Screening crystals that contain lanthanum by volume per atom

To identify which of 12 crystals that contain lanthanum has a volume per atom of 22.68 Å³ within 0.50 Å³, we calculate the candidates one at a time with PET-OMat-S in UPET 0.3.1.

The table below lists the mean atomic mass of each candidate, which is known beforehand.

```
candidate,structure,mean atomic mass (u)
La2AuPt3Sn4,Amm2,153.49
LaZnFeO4,R3m,46.30
La4Mn3FeSi4,Pmm2,74.05
LaAlSi,I4_1md,64.66
La3Al3N2O6,Cm,44.41
LaPtGe,I4_1md,135.54
LaAg2,P6/mmm,118.22
LaTiO3,cubic perovskite,46.95
La6AlSn,P4/mmm,122.39
La2ScTiO6,Pm,46.66
La2AlAg5,R-3m,105.52
La2AlFeO6,R-3,45.66
```

Earlier results for crystals that contain lanthanum show that those with a higher mean atomic mass mostly have a larger volume per atom, and this trend guides the choice among the candidates.

The first candidate, La2AlFeO6, gives 11.53 Å³.

Being below the target, this points to a crystal with a higher mean atomic mass, and La6AlSn, at 122.39 u, yields 31.50 Å³.

Being above the target, this points to a crystal with a lower mean atomic mass, and La4Mn3FeSi4, at 74.05 u, yields 20.81 Å³.

The value falls short of the target, and we choose La2AlAg5, whose mean atomic mass is higher at 105.52 u. It gives 22.77 Å³.

This crystal therefore matches the target of 22.68 Å³, and the search stops after four runs.